Which of 8 crystals that contain cadmium has an effective electron mass of 0.395 mₑ, within 0.010 mₑ, is examined here with r2SCAN+rVV10 in VASP 6.6.1, the effective electron mass being calculated for one candidate at a time.

As a starting point, the band gap of each candidate, as determined in earlier calculations, is shown below.

| candidate | band gap (eV) |
|---|---|
| Cd2TeS (P-4m2) | 0.900 |
| MgCdSn2O4 (P4mm) | 1.323 |
| ZnCdPb2O4 (P4mm) | 1.367 |
| Cd5TeSe4 (I-4m2) | 0.859 |
| CdGe2SnO7 (C2) | 2.581 |
| Cd3Te2Se (Imm2) | 0.976 |
| MgCdGe2O4 (P4mm) | 1.588 |
| MgCdPb2O4 (P4mm) | 1.532 |

For crystals that contain cadmium, it is known from earlier results that the effective electron mass is mostly larger where the band gap is larger. This relation served as a guide in the search.

The search is begun with Cd2TeS, giving 0.108 mₑ. The result lies below the target. Accordingly, MgCdGe2O4, whose band gap of 1.588 eV is larger, is calculated next and gives 0.511 mₑ. From a straight line through the last two points, the target is expected near a band gap of 1.390 eV. Among those remaining, ZnCdPb2O4 (1.367 eV) is nearest, and its calculation gives 0.392 mₑ. This crystal meets the target within the tolerance and is thus the one being looked for.